## Search over pressure for the volume per atom of TiAlBi2O6 (Fm-3m)

The pressure at which TiAlBi2O6 (Fm-3m) has a volume per atom of 11.289 Å³ (tolerance 0.020 Å³) is determined from a series of r2SCAN calculations with VASP. Calculations are available only at 0, 3, 6 and 9 GPa.

An initial calculation at 9 GPa gives 10.998 Å³. It is known that pressure lowers the volume per atom. As the value so far is too low, the search continued with 3 GPa. The result was 11.295 Å³. This is within the tolerance of the target, and the search ends. The setting for exactly 11.289 Å³, interpolated from the runs, is about 3.12 GPa.